**Tuning the band gap of GaAs (zinc blende) by share of As replaced by P**

At what share of As replaced by P does GaAs (zinc blende) attain a band gap of 0.3 eV, to within 0.1 eV? Calculations with LDA in PySCF 2.15.1 are used to answer this. The crystal structures used in these calculations had previously been relaxed with PBEsol. Calculations are available only at the following settings: 0, 25, 50, 75 and 100 %.

The first run, at 100 %, gives 1.5 eV. The first run lay at the limit of the available settings, and its value is too high. Of the settings left, 75 % is taken next. The result is 1.2 eV. A linear estimate from the last two runs places the target near 0 %. The closest setting available is 0 %, which yields 0.3 eV. This is within the tolerance around the target, and no further runs are needed. The search required three runs in total.